The aim is to find the pressure at which the lattice parameter b of NiPtRu2 (P2/m) reaches 2.658 Å within 0.002 Å. Each run uses PBE in VASP. Only the settings 0, 3, 6 and 12 GPa are available for calculation.

The search starts at 3 GPa, which gives 2.682 Å.

The search has so far given a value that is too high. We used the fact that pressure usually shortens the lattice parameters to choose the next setting. That setting is 6 GPa. The result is 2.674 Å.

A straight line through the last two runs reaches the target at about 12.0 GPa. The nearest available setting is 12 GPa, which gives 2.657 Å.

This is within the tolerance. The search is complete.